### Finding the share of Se replaced by S at which In2CdSe4 (I-4) reaches a chosen formation energy

The question here is at which share of Se replaced by S the formation energy of In2CdSe4 (I-4) reaches −0.560 eV/atom, within 0.003 eV/atom. Calculations with PBEsol in VASP answer it. Since the calculations can only be done at 0, 25, 50, 75 and 100 %, the question really comes down to which of these settings gets closest.

At 75 %, the starting point, the result is −0.574 eV/atom.

Since the result falls short and one run says nothing about the direction, the next step is simply a test at 100 %. That gives −0.588 eV/atom.

The last two points, joined by a straight line, hit the target at about 50 %. The nearest setting to that is 50 %, which comes out at −0.559 eV/atom.

That is close enough to −0.560 eV/atom, so no further runs were needed.